Searching yttrium-doped crystals for a target change in volume per atom

Target: a change in volume per atom of 1.7 %, within 0.2 %, from a pool of 10 yttrium-doped crystals. Each run covers one candidate, using PBEsol in the unnamed plane-wave code. The table below lists the distance to the site's neighbours for each candidate, as known from earlier calculations.

```
candidate    crystal structure                     defect  mean distance to neighbours (Å)
CaB3C3                     R3m  Y-doped, cell of 28 atoms                           2.7253
BaTiO3                    P4mm  Y-doped, cell of 40 atoms                           2.7498
BaMg2Zn2Si3              P-4m2  Y-doped, cell of 32 atoms                           3.3278
ScTaO4                    P2/c  Y-doped, cell of 24 atoms                           2.2301
Pt                         fcc  Y-doped, cell of 36 atoms                           2.8072
LiZrAlPd                 F-43m  Y-doped, cell of 32 atoms                           2.7932
ScNbO4                    P2/c  Y-doped, cell of 24 atoms                           2.2362
Th3Na               Cu3Au type  Y-doped, cell of 32 atoms                           3.4967
Hf3N4                    I-43d  Y-doped, cell of 28 atoms                           2.3866
ScN                  rock salt  Y-doped, cell of 54 atoms                           2.3086
```

Earlier results for yttrium-doped crystals show that those with a larger distance to the site's neighbours mostly have a smaller change in volume per atom. This guides the choice of candidates.

1. For Y-doped CaB3C3, the first candidate, the result is 1.1 %.
2. Too low. Moving to a smaller distance to the site's neighbours, we try Y-doped Hf3N4 (2.3866 Å) and get 1.7 %.

The search is therefore over: this crystal meets 1.7 %.